Here we look for a share of Sb replaced by Bi that brings the lattice parameter a of Sb2Te3 (single layer) to 4.413 Å. The tolerance is 0.008 Å. The runs use CHGNet 0.3.0 in the chgnet package. Keep the available settings in mind. They are 0, 25, 50, 75 and 100 %, and nothing in between.

The first run, at 25 %, gives 4.327 Å.

We are below the target, but one run gives no direction. The second run, at 50 %, gives 4.346 Å.

Right direction, not far enough. We continue to 75 % and get 4.391 Å.

We moved in the right direction but fell short. So we go on to 100 %. It gives 4.432 Å.

Here the search ends without a match. Between the neighbouring settings 75 % and 100 %, the results bracket 4.413 Å. Neither is close enough. The closer one is 100 %, at 4.432 Å. A straight-line estimate puts the target at roughly 88 %.

Below is a list of every run just described, kept in the order they were carried out.

```
share replaced (%)  a (Å)
25                  4.327
50                  4.346
75                  4.391
100                 4.432
```